The target is a mean nearest-neighbour distance of 2.2925 Å for ZnS (P6_3mc), to within 0.0030 Å. The setting varied is pressure, and each run uses PBEsol in VASP. Of all possible settings, only 0, 2, 4, 6 and 8 GPa are covered by calculations.

At 6 GPa, the starting point, the result is 2.2697 Å.

So far the result is too low, and pressure usually brings the atoms closer together. The search therefore moves to 4 GPa, which gives 2.2847 Å.

A further step in the same direction, to 2 GPa, returns 2.3015 Å.

The search ends without a match. The target of 2.2925 Å falls between the results for 2 GPa and 4 GPa, two neighbouring settings, and neither is within the tolerance. 4 GPa is closer, with 2.2847 Å, and a straight line between the results meets the target at about 3.1 GPa.